Selection of a crystal by formation energy from crystals of space group P-62m that contain carbon

Which of 10 crystals of space group P-62m that contain carbon has a formation energy of 0.77 eV/atom, within 0.06 eV/atom? The formation energy is calculated with PBEsol in Quantum ESPRESSO, one candidate at a time. Earlier calculations give the volume per atom of each candidate:

```
candidate	volume per atom (Å³)
Ta4V2C3N3	10.2
Ta4Nb2C3N3	10.9
Ti2Ta4C3N3	10.7
TaC	11.9
Ga2InHg3C3	17.4
Ga2InTl3C3	18.7
Ta3NbW2C6	10.9
Ga2InAg3C3	15.8
Ni6BC2	8.5
Ta3Nb2WC6	11.1
```

The search is guided by earlier results for crystals of space group P-62m that contain carbon, in which a larger volume per atom mostly came with a higher formation energy.

The calculation for Ga2InAg3C3 comes first and yields 0.67 eV/atom. Since the value is below the target, the search moves to a larger volume per atom. Ga2InHg3C3, at 17.4 Å³, yields 0.73 eV/atom. This matches 0.77 eV/atom within the tolerance. The search ends here.